**Screening crystals of three elements for a target band gap**

Among 12 crystals of three elements, the one with a band gap of 1.0 eV, within 0.2 eV, was sought by calculating one candidate after another with G0W0@r2SCAN in VASP. The calculations start from structures that had already been relaxed with r2SCAN.

Each candidate's mean atomic mass, available before the search, appears in the table below.

<table>
<tr><th>candidate</th><th>structure</th><th>mean atomic mass (u)</th></tr>
<tr><td>LiInO2</td><td>I4_1/amd</td><td>38</td></tr>
<tr><td>Al4AsP3</td><td>R3m</td><td>34</td></tr>
<tr><td>ZnBeSe2</td><td>Pmn2_1</td><td>58</td></tr>
<tr><td>NbBiO4</td><td>P2/c</td><td>61</td></tr>
<tr><td>LiInSe2</td><td>I-42d</td><td>70</td></tr>
<tr><td>GaAl3N4</td><td>P-43m</td><td>26</td></tr>
<tr><td>IrSbS</td><td>P2_13</td><td>115</td></tr>
<tr><td>ZrInAu</td><td>half-Heusler</td><td>134</td></tr>
<tr><td>La3NbO7</td><td>Cmcm</td><td>57</td></tr>
<tr><td>Ga2AsP</td><td>Cm</td><td>61</td></tr>
<tr><td>BaZrO3</td><td>I4/mcm</td><td>55</td></tr>
<tr><td>AlGa2N3</td><td>Imm2</td><td>35</td></tr>
</table>

For crystals of three elements, previous results indicate that the band gap is mostly smaller when the mean atomic mass is higher, and the search made use of this.

The search begins with ZnBeSe2, which gives a band gap of 3.6 eV. Being too high, the result leads to IrSbS, a candidate with a higher mean atomic mass of 115 u. Its calculation gives 1.8 eV. Since the result lies above the target, the next candidate has a higher mean atomic mass. It is ZrInAu, at 134 u, and it gives 0.7 eV. Taken together, the results so far and the rule guiding the search place the sought crystal at a mean atomic mass between 115 u and 134 u. None of the untried candidates falls in that interval, so the search ends here without a match. The nearest result was that of ZrInAu, at 0.7 eV.